## The thickness of a film with (110) faces at which HgS (zinc blende) attains a given electron affinity

For HgS (zinc blende), the aim is an electron affinity of 4.4 eV, within 0.1 eV, by adjusting the thickness of a film with (110) faces. Each run is calculated with PBEsol in GPAW. Runs could be performed at 4.2, 8.3, 12.5 and 16.6 Å and at no other settings.

The search starts at 12.5 Å, which gives 5.1 eV. With the value too high and only one run so far, a second run at 8.3 Å is needed. It yields 4.8 eV. The last step went the right way but not far enough, so the next run is at 4.2 Å. It gives 4.3 eV. With this value inside the tolerance, no further runs are needed.